## Search among crystals of two elements for a given transverse speed of sound

The question is which of 8 crystals of two elements reaches a transverse speed of sound of 6.605 km/s, with a tolerance of 0.050 km/s. Candidates are calculated individually with MEAM in LAMMPS. Earlier calculations provide the mean nearest-neighbour distance of all candidates. They are collected in the table below.

| candidate | structure | mean nearest-neighbour distance (Å) |
|---|---|---|
| TiCo | CsCl type | 2.53 |
| Ti3Ni5 | Amm2 | 2.49 |
| CoCu3 | Pmmm | 2.53 |
| NiCu | P4/mmm | 2.52 |
| Ni2Pd | CdI2 type | 2.55 |
| SiC | P6_3mc | 1.89 |
| FePd3 | Pmmn | 2.69 |
| Fe7Co | Cmmm | 2.47 |

The candidates are crystals of two elements. For such crystals of two elements, earlier results link a larger mean nearest-neighbour distance with a lower transverse speed of sound in most cases. The choice relies on this link.

1. The first calculation, for Fe7Co, yields a transverse speed of sound of 3.176 km/s.
2. The result is too low, so the next candidate has a smaller mean nearest-neighbour distance: SiC, at 1.89 Å. It gives 6.577 km/s.

This is within the tolerance. The search ends after two runs with this crystal.